### Screening of crystals of three elements for a chosen band gap

To find which of 12 crystals of three elements has a band gap of 1.05 eV within 0.10 eV, I calculated the candidates one by one using VASP at the PBEsol+D3(BJ) level. The crystal structures were relaxed beforehand with a different method, PBE. The mean atomic mass of each candidate is already known and is listed below.

```json
[
  {"candidate": "Na6PbO5 (I4mm)", "mean atomic mass (u)": 35.4},
  {"candidate": "Al2Ga3As5 (Imm2)", "mean atomic mass (u)": 63.8},
  {"candidate": "CdSnP2 (R3m)", "mean atomic mass (u)": 73.3},
  {"candidate": "CdHg5S6 (Pm)", "mean atomic mass (u)": 109.0},
  {"candidate": "Al2InN3 (P3m1)", "mean atomic mass (u)": 35.1},
  {"candidate": "Ga2SbAs (P3m1)", "mean atomic mass (u)": 84.0},
  {"candidate": "SnSiO4 (P2)", "mean atomic mass (u)": 35.1},
  {"candidate": "Mg6ZnS7 (R-3m)", "mean atomic mass (u)": 31.1},
  {"candidate": "LuGaSn (Imma)", "mean atomic mass (u)": 121.1},
  {"candidate": "SrIF (P4/nmm)", "mean atomic mass (u)": 77.8},
  {"candidate": "Al2CS (R3m)", "mean atomic mass (u)": 24.5},
  {"candidate": "Ag3AsSe3 (R3c)", "mean atomic mass (u)": 90.8}
]
```

In earlier results for crystals of three elements, those with a higher mean atomic mass mostly had a smaller band gap. I relied on this when choosing the next candidate. I began with Al2Ga3As5, which gave 0.66 eV. With the result too low, a lower mean atomic mass was called for, and Na6PbO5 (35.4 u) came next, giving 1.04 eV. That places the crystal within the tolerance, and the search among the candidates ended there.